In this example, the question is which of 8 crystals of space group P-3m1 has a basal-plane phonon-limited hole mobility at 300 K of 53.44 cm²/(V s), within 8.00 cm²/(V s). We calculate the basal-plane phonon-limited hole mobility at 300 K for one candidate at a time, using r2SCAN in VASP. Mobilities combine HSE06 bands (VASP) with GGA electron–phonon couplings (Quantum ESPRESSO). Since the band gap of each candidate was calculated earlier, we can list it right away:

```
candidate  band gap (eV)
Ti2CN4             1.134
SrCa2Sb2           1.543
SrZn2P2            1.090
SrCa2As2           1.897
SrMg2As2           1.716
SrZn2As2           0.711
SrCa2P2            1.980
SrMg2P2            1.796
```

Here a trend helps: among crystals of space group P-3m1, a larger band gap mostly goes with a lower basal-plane phonon-limited hole mobility at 300 K, according to earlier results. This guides which candidate to try next. Starting with SrCa2As2, the calculation yields 9.22 cm²/(V s). This is too low, so a crystal with a smaller band gap is taken next: SrMg2As2, with 1.716 eV. It gives 76.83 cm²/(V s). From the last two results, a linear estimate points to a band gap of roughly 1.779 eV. We try SrMg2P2, whose band gap of 1.796 eV is nearest, and obtain 53.24 cm²/(V s). This is the crystal we were looking for, so the search is finished.